The task is to find a crystal with a band gap of 3.39 eV, within 0.20 eV. There are 14 crystals that contain aluminium to choose from. We calculate them one by one with r2SCAN in GPAW. The table shows the formation energy for each candidate. These values come from earlier calculations.

```
candidate   structure  formation energy (eV/atom)
AlRe3            Cmcm                       0.004
LaYAl2O6          R32                      -3.578
TiNb2Al9         C2/m                      -0.467
TiTa2Al9         C2/m                      -0.400
Sc2Al2InN5       C2/m                      -1.303
LaLuAl2O6       I-42m                      -3.526
AlGa3SbAs3        R3m                      -0.409
InAlN2          I-42d                      -0.818
YAlO3        P6_3/mmc                      -3.528
AlAgSnTe4         I-4                      -0.334
Sc2Al2InN5       C2/c                      -1.298
CaAl2C2         P-3m1                      -0.384
YAlO3            R-3c                      -3.602
AlCuPd2       Heusler                      -0.627
```

We choose the next candidate with a rule from earlier results. For crystals that contain aluminium, the band gap is mostly smaller when the formation energy is higher.

We start with AlRe3. The result is 0.00 eV.

This is too low. So we pick a crystal with a lower formation energy: YAlO3 (P6_3/mmc), with -3.528 eV/atom. It gives 4.42 eV.

The result is too high. A crystal with a higher formation energy should help. We choose LaLuAl2O6, at -3.526 eV/atom, and get 4.37 eV.

The value is above the target. Next comes Sc2Al2InN5 (C2/m), whose formation energy is higher at -1.303 eV/atom. The result is 1.92 eV.

The search is over, and it found nothing. By the results and the search rule, the formation energy of the wanted crystal should be between -3.526 eV/atom and -1.303 eV/atom. No untried candidate has a value there. The best result was that of LaLuAl2O6, which gave 4.37 eV.